The task is to find a crystal with a c-axis Drude plasma energy of 5.83 eV among 12 crystals that contain molybdenum. A result within 0.10 eV counts. We run PBEsol in VASP 6.6.1, one candidate at a time.

We already know the volume per atom of every candidate from earlier calculations. Here they are.

```
candidate,volume per atom (Å³)
NbMo3 (P4/mmm),15.800
Ta2Mo3 (R-3m),16.178
IrMo (P-3m1),14.756
TaW2Mo (P4/mmm),16.021
Co2RhMo (P3m1),12.528
WMoSi (R3m),14.805
W2Mo (P-3m1),15.606
TaMoN (R3m),12.483
Nb2MoCN2 (P3m1),10.517
V3Mo2 (R-3m),13.837
NbMo5 (P4/mmm),15.662
AlWMo (I4mm),15.315
```

We can use a trend seen in crystals that contain molybdenum. Those with a larger volume per atom mostly have a higher c-axis Drude plasma energy.

1. We begin with IrMo. Its calculated c-axis Drude plasma energy is 4.90 eV.
2. To bring the value up, the next candidate has a larger volume per atom: W2Mo (15.606 Å³). The result is 8.08 eV.
3. A linear estimate gives a volume per atom of about 15.005 Å³. We choose WMoSi, whose volume per atom of 14.805 Å³ is the closest remaining. The calculation gives 5.77 eV.

That does it. WMoSi gives 5.77 eV and meets the target of 5.83 eV, after three runs.